We want the share of P replaced by Sb at which BP (zinc blende) has a shear modulus of 110.08 GPa, give or take 4.00 GPa. To find it we run PBEsol calculations with VASP. What we have to work with is a fixed set of settings, namely 0, 25, 50, 75 and 100 %.

First we try 0 %. That gives 163.58 GPa. The first run lay at the limit of the available settings, and its value is too high. Of the settings left, 25 % is taken next. The result is 132.28 GPa. Following a straight line through the last two results lands us near 43 %. Running at the closest setting, 50 %, we get 111.52 GPa. That is within the tolerance of the target, so the search stops here.